We want the share of P replaced by N at which GaAlP2 (P-4m2) has a mean nearest-neighbour distance of 2.01 Å, with a tolerance of 0.02 Å. Each run is an LDA calculation in VASP 6.6.1. Only the following settings can be used in a run: 0, 25, 62.5, 75 and 100 %.

We start at 0 %. The result is 2.35 Å.

The result of the first run, made at the edge of the range of settings, was above the target. This leaves settings on one side only. Of these, 25 % is run next, with the result 2.10 Å.

The result moved toward the target but did not reach it. So we go further, to 62.5 %, and get 2.02 Å.

No further runs are needed, because this value is within the tolerance. In total, the search took three runs.

Here are all the runs from the steps above, in the order in which they were made.

```
share replaced (%)	mean nearest-neighbour distance (Å)
0	2.35
25	2.10
62.5	2.02
```